Among 13 crystals that contain gallium, one with a minimum direct gap of 2.317 eV, within 0.090 eV, was to be found. Candidates were calculated one at a time with r2SCAN in VASP. For each candidate the volume per atom was known beforehand from earlier calculations, as shown in the following table.

| candidate | volume per atom (Å³) |
|---|---|
| Ga3Ir (P4_2/mnm) | 17.60 |
| GaInB2N4 (P-42m) | 9.25 |
| Ga4SbAs2P (P-42m) | 23.53 |
| GaAg2BiS4 (I-42m) | 24.55 |
| Ga5BAs6 (P3m1) | 21.28 |
| GaIn4BN6 (Cm) | 12.74 |
| AlGa2InO6 (R3) | 10.05 |
| HfAlGaMoO8 (Cm) | 12.24 |
| GaBiO3 (cubic perovskite) | 11.51 |
| AlGa2InP4 (P-4m2) | 21.59 |
| Ga5As4P (Cm) | 22.22 |
| Al6GaSbAs6 (Cm) | 23.73 |
| Y2GaN3 (I4/mmm) | 13.33 |

Earlier results for crystals that contain gallium show that those with a larger volume per atom mostly have a smaller minimum direct gap, and this was used to guide the choice of candidates.

1. The first calculation was done for AlGa2InO6 and gave a minimum direct gap of 3.616 eV.
2. The result exceeded the target, and Ga5BAs6, whose volume per atom was 21.28 Å³, was chosen for its larger volume per atom. It gave 0.185 eV.
3. By a linear estimate through the last two results, the target lies at a volume per atom of about 14.30 Å³. Among the remaining candidates, Y2GaN3 is closest, at 13.33 Å³, and gave 1.252 eV.
4. To bring the result up, GaBiO3 was taken next, as its volume per atom of 11.51 Å³ is smaller. It gave 2.364 eV.

The target of 2.317 eV is met within the tolerance, so this crystal is the one that was sought.